Crystals of space group P1 screened for a target formation energy

Calculations with MACE-MPA-0 in MACE are used to search 13 crystals of space group P1. The target is a formation energy of -0.471 eV/atom, with a tolerance of 0.050 eV/atom. One candidate is calculated at a time. The mean nearest-neighbour distance of each candidate is known from earlier calculations. The values are listed below.

```json
[
  {"candidate": "Ga2Ag2SeS3", "mean nearest-neighbour distance (Å)": 2.3612},
  {"candidate": "BPS3O", "mean nearest-neighbour distance (Å)": 1.7299},
  {"candidate": "GaIn3Se3S3", "mean nearest-neighbour distance (Å)": 2.5183},
  {"candidate": "Zr3HfSe8", "mean nearest-neighbour distance (Å)": 2.6852},
  {"candidate": "Y4Sc2AlInN8", "mean nearest-neighbour distance (Å)": 2.1830},
  {"candidate": "Sc2Al3InN6", "mean nearest-neighbour distance (Å)": 1.9508},
  {"candidate": "GeO2", "mean nearest-neighbour distance (Å)": 1.7630},
  {"candidate": "CoCu2Ag2Rh3", "mean nearest-neighbour distance (Å)": 2.5839},
  {"candidate": "CdCu2GeTe4", "mean nearest-neighbour distance (Å)": 2.6258},
  {"candidate": "Si3GeP4SeO", "mean nearest-neighbour distance (Å)": 2.1025},
  {"candidate": "Cu2HgGeS4", "mean nearest-neighbour distance (Å)": 2.3004},
  {"candidate": "Zr3Hf3O2", "mean nearest-neighbour distance (Å)": 2.2511},
  {"candidate": "ScAl6Ga4InN12", "mean nearest-neighbour distance (Å)": 1.9243}
]
```

We draw on earlier results for crystals of space group P1. In these, a larger mean nearest-neighbour distance usually comes with a higher formation energy. The search is guided accordingly.

The starting candidate is GeO2. The value obtained is -1.764 eV/atom. This is too low. The next candidate should have a larger mean nearest-neighbour distance. We take GaIn3Se3S3, with a mean nearest-neighbour distance of 2.5183 Å. It gives -0.466 eV/atom. This is the crystal we were looking for.